**Searching crystals of space group P3m1 for a target band gap**

Using the unnamed code with HSE06+D3(BJ), band gap is calculated candidate by candidate to find which of 10 crystals of space group P3m1 reaches 1.4 eV within 0.1 eV. Geometry relaxation had been carried out with PBEsol before these calculations. Each candidate's mean atomic mass, available beforehand, is tabulated below.

```json
[
  {"candidate": "GaIn2As3", "mean atomic mass (u)": 87.35},
  {"candidate": "InAlN2", "mean atomic mass (u)": 42.45},
  {"candidate": "YAlN2", "mean atomic mass (u)": 35.98},
  {"candidate": "B3Sb2P", "mean atomic mass (u)": 51.15},
  {"candidate": "MgZnO2", "mean atomic mass (u)": 30.42},
  {"candidate": "ZnCdO2", "mean atomic mass (u)": 52.45},
  {"candidate": "GaAlN2", "mean atomic mass (u)": 31.18},
  {"candidate": "ScInN2", "mean atomic mass (u)": 46.95},
  {"candidate": "ScAlN2", "mean atomic mass (u)": 24.99},
  {"candidate": "GaInN2", "mean atomic mass (u)": 53.14}
]
```

Within crystals of space group P3m1, previous results link a higher mean atomic mass mostly to a smaller band gap. The next candidate is chosen with this in mind.

The calculation for GaIn2As3 comes first and returns 0.4 eV.

Next is GaInN2, whose mean atomic mass of 53.14 u is lower. Its result is 1.3 eV.

Since this agrees with the target of 1.4 eV, the search ends with this crystal.